For 10 crystals of space group R-3m, the band gap is not yet known. The crystal that reaches 2.216 eV, within 0.070 eV, is located by calculating the candidates successively with HSE06 in VASP. The mean nearest-neighbour distance of each candidate, known from earlier calculations, is listed in the table below.

| candidate | mean nearest-neighbour distance (Å) |
|---|---|
| LiInS2 | 2.637 |
| Sc4Cu3AgO8 | 1.943 |
| NaScS2 | 2.662 |
| Ca2TeS | 2.974 |
| LaCuO2 | 1.972 |
| YGaN2 | 2.250 |
| Sn2SO3 | 2.169 |
| GaInN2 | 2.187 |
| AlCuS2 | 2.216 |
| Li | 3.052 |

For crystals of space group R-3m, previous results indicate that the band gap is mostly smaller where the mean nearest-neighbour distance is larger. The choice of the next candidate is based on this trend. The search begins with YGaN2. Its band gap is calculated to be 2.588 eV. As the result exceeds the target, the next candidate should have a larger mean nearest-neighbour distance. LiInS2, with 2.637 Å, gives 2.673 eV. For LiInS2, the value departs from the target rather than approaching it, which shows that the mean nearest-neighbour distance is not all that matters. The search goes on. Since the value is too high, Ca2TeS is calculated next, its mean nearest-neighbour distance (2.974 Å) being larger. The result is 2.194 eV. This crystal is the one sought, and the search concludes after three runs.